Task: tune the biaxial strain in the (110) plane until Ge (diamond) has a volume per atom of 24.453 Å³, within 0.080 Å³. All runs are PBE in VASP. The available settings are limited to -1.5, 0, +1.5 and +3 %, and the answer must be sought among these.

The first run, at +3 %, gives 24.965 Å³.
The value so far is too high. Since stretching a crystal usually gives it more volume, the next run uses 0 %, which gives 23.860 Å³.
The linear estimate says about +1.6 %. We ran the nearest available setting, +1.5 %, and got 24.435 Å³.
Close enough to 24.453 Å³, so we're done.